We search for the strain along [001] under uniaxial stress that brings the band gap of MgCdW2O8 (P2) to 4.921 eV, allowing 0.004 eV, using HSE06@PBE in GPAW 26.7.0. Structures used here come from earlier relaxations with r2SCAN. Runs are possible only at 0, +1.2, +2.4 and +3.6 %, so the answer is limited to these settings.

The search begins at 0 %, which gives 4.928 eV. Run one was made at the edge of the available settings. Its value was too high, which leaves settings on one side only. Setting +2.4 % comes next and gives 4.892 eV.

The results at 0 % and +2.4 % bracket the target. A run at +1.2 %, between the two, yields 4.919 eV. The result is close enough to 4.921 eV, and no further runs are needed.